The question here is which of 12 crystals that contain aluminium has a mean nearest-neighbour distance of 2.8545 Å, within 0.0400 Å. The mean nearest-neighbour distance was calculated with LDA in VASP, for one candidate at a time.

For all candidates, the mean atomic mass is already known. The values are given in the following table.

\begin{tabular}{lrr}
\hline
candidate & structure & mean atomic mass (u) \\
\hline
AlB3PN3 & Pmm2 & 16.6 \\
TaMnAlRu & F-43m & 91.0 \\
AlB2N3 & P3m1 & 15.1 \\
Ga3AlAs4 & Cm & 67.0 \\
Al3BSb4 & P-4m2 & 72.3 \\
ScZnAlO4 & Imma & 28.8 \\
ScZnAlO4 & R3m & 28.8 \\
YAlGaN3 & Cm & 37.9 \\
AlCo2Pb2 & P-3m1 & 111.8 \\
Sc2AlN3 & P-3m1 & 26.5 \\
ScAl4InN6 & Cm & 29.3 \\
ZrTaAl2 & P4/mmm & 81.5 \\
\hline
\end{tabular}

In earlier results for crystals that contain aluminium, the mean atomic mass and the mean nearest-neighbour distance mostly rise together, so that a higher mean atomic mass goes with a larger mean nearest-neighbour distance. We use this to pick candidates.

We started with Sc2AlN3, which gives 2.1385 Å.

The value lies below the target. A crystal with a higher mean atomic mass is therefore next: ZrTaAl2, whose mean atomic mass is 81.5 u. It gives 2.8525 Å.

This crystal is the one we were looking for, and the search ends here.